We want to know the biaxial strain in the (001) plane at which LiZnPS4 (I-4) has a mean nearest-neighbour distance of 2.133 Å, to within 0.001 Å. The runs below were done with PBEsol in VASP 6.6.1. Results can be looked up for the settings -4.5, -3, -1.5 and 0 %, but not for any intermediate setting.

The first run, at -1.5 %, gives 2.139 Å. Given that the value is too high and that stretching a crystal usually moves its atoms apart, the appropriate next setting is -4.5 %. It yields 2.133 Å. This is within tolerance: 2.133 Å at -4.5 %. The search took two runs.